Selecting from crystals that contain strontium by band gap

Calculations with PBE in VASP are used to find which of 9 crystals that contain strontium has a band gap of 1.943 eV to within 0.100 eV, treating one candidate at a time.

Earlier calculations provide the formation energy for every candidate. These values are given in the following table.

```
candidate	structure	formation energy (eV/atom)
SrHfFe2O6	R3	-2.26
BaSrHfTiO6	P4/nmm	-3.23
Sr2ZrHfS6	P-3m1	-1.66
SrAl2SnO6	R32	-2.43
Sr2MnReSb4	I-4m2	-0.32
SrLi4Se2Br2	P4/mmm	-1.49
Sr2Zr2Se5S	Amm2	-1.50
SrF2	Pnma	-3.89
Sr3SnO	Pm-3m	-1.51
```

The choice of the next candidate is guided by earlier results for crystals that contain strontium, in which a higher formation energy is mostly accompanied by a smaller band gap.

For Sr3SnO, the first candidate, the result is 0.000 eV. To bring the result up, a candidate with a lower formation energy is needed. The next calculation is for SrAl2SnO6, with a formation energy of -2.43 eV/atom, and gives 0.660 eV. As the value is too low, a candidate with a lower formation energy is selected, namely BaSrHfTiO6, with -3.23 eV/atom. Its result is 1.761 eV. The result lies below the target. Moving to a lower formation energy, the next candidate is SrF2 (-3.89 eV/atom), which gives 6.967 eV. The search was closed after four runs. The range in which the sought formation energy should lie, -3.89 eV/atom to -3.23 eV/atom, was inferred from the accumulated results and the guiding rule. No untried candidate falls within it. The closest result was 1.761 eV, obtained for BaSrHfTiO6.